We searched 11 crystals that contain sodium for one with a longitudinal speed of sound of 3.28 km/s, within 0.10 km/s, calculating the longitudinal speed of sound of each candidate in turn with r2SCAN+D3(BJ) in GPAW 26.7.0. The table below gives the mean atomic mass of every candidate, which was known beforehand.

```
candidate          mean atomic mass (u)
K3NaH4 (Pm-3m)                       18
Na2HF (P4/mmm)                       16
NaF (rock salt)                      21
NaSnP (P6_3mc)                       58
NaH (rock salt)                      12
Na2Ag2TeSe (P4mm)                    78
KNa3H4 (Pm-3m)                       14
KNaTe (P4/nmm)                       63
Na4HF3 (Pm-3m)                       19
Na4H3F (Pm-3m)                       14
KNaH2 (P4/mmm)                       16
```

Among crystals that contain sodium, earlier results indicated that the longitudinal speed of sound was mostly lower where the mean atomic mass was higher. The search was guided by this. The first candidate was Na4HF3, whose longitudinal speed of sound came out at 6.02 km/s. Because the last result was too high, Na2Ag2TeSe, with a higher mean atomic mass of 78 u, was calculated next and gave 3.33 km/s. That result matched 3.28 km/s within the tolerance, so the search stopped after two runs.